Picking one of the crystals of three elements by its transverse speed of sound

Which of 8 crystals of three elements reaches a transverse speed of sound of 1.42 km/s, within 0.07 km/s? We compute candidates one by one using r2SCAN in VASP 6.6.1. Known beforehand for all candidates, the mean atomic mass is:

| candidate | structure | mean atomic mass (u) |
|---|---|---|
| CdHg4Se5 | Imm2 | 131 |
| SrMgO2 | P4/mmm | 36 |
| Ga4Sb3P | P-43m | 84 |
| TiNiSn | half-Heusler | 75 |
| Y3GaP4 | Pm-3m | 58 |
| TlAgS2 | I-42d | 94 |
| HfWSi | Pnma | 130 |
| BaAlPb | P-6m2 | 124 |

The choice follows a trend from earlier results: in crystals of three elements, the mean atomic mass and transverse speed of sound mostly move in opposite directions, so a higher mean atomic mass points to a lower transverse speed of sound.

We start with Ga4Sb3P and get 2.72 km/s.

Above target, so a higher mean atomic mass is next: HfWSi (130 u) gives 3.00 km/s.

The result for HfWSi moves away from the target, against the rule of thumb. So the mean atomic mass is not all that counts, and we continue. We need a lower value and turn to CdHg4Se5, with a higher mean atomic mass of 131 u. It returns 1.37 km/s.

The result meets the target of 1.42 km/s, so this crystal is the answer.